We have 14 crystals that contain silver and want the one with a maximum zone-centre phonon frequency without LO shift of 312.74 cm⁻¹, allowing 10.00 cm⁻¹. The maximum zone-centre phonon frequency without LO shift is calculated with PET-OMat-S in UPET 0.3.1 for one candidate at a time. The following table gives the known mean atomic mass for each candidate.

<table>
<tr><th>candidate</th><th>mean atomic mass (u)</th></tr>
<tr><td>AgW4 (Fmmm)</td><td>168.6</td></tr>
<tr><td>Ag2Pt2WMo3 (Pmm2)</td><td>134.7</td></tr>
<tr><td>CdAg2SiSe2S2 (C2)</td><td>72.3</td></tr>
<tr><td>Al6CoAg4Pt (P4/mmm)</td><td>70.6</td></tr>
<tr><td>NiAg2 (Immm)</td><td>91.5</td></tr>
<tr><td>NiCu2Ag3Sn2 (Pm)</td><td>93.4</td></tr>
<tr><td>Y2CoAg (P4/mmm)</td><td>86.2</td></tr>
<tr><td>Cu2AgIr (P2/m)</td><td>106.8</td></tr>
<tr><td>CoAgPdSn (Pm)</td><td>98.0</td></tr>
<tr><td>LiAg (CsCl type)</td><td>57.4</td></tr>
<tr><td>AgIrWMo (Pmm2)</td><td>145.0</td></tr>
<tr><td>ScZn3Ag4 (Im-3m)</td><td>84.1</td></tr>
<tr><td>CoAgSi2 (Pmn2_1)</td><td>55.7</td></tr>
<tr><td>Ag3Au3Sb2 (R3m)</td><td>144.8</td></tr>
</table>

To choose the next candidate, we use a trend seen in earlier results for crystals that contain silver: those with a higher mean atomic mass mostly have a lower maximum zone-centre phonon frequency without LO shift.

Starting with CoAgPdSn, we get a maximum zone-centre phonon frequency without LO shift of 198.95 cm⁻¹. Since we are below the target, we move to a lower mean atomic mass and try LiAg, with a mean atomic mass of 57.4 u. This gives 306.66 cm⁻¹. That is close enough to the target of 312.74 cm⁻¹, so the search ends with this crystal after two runs.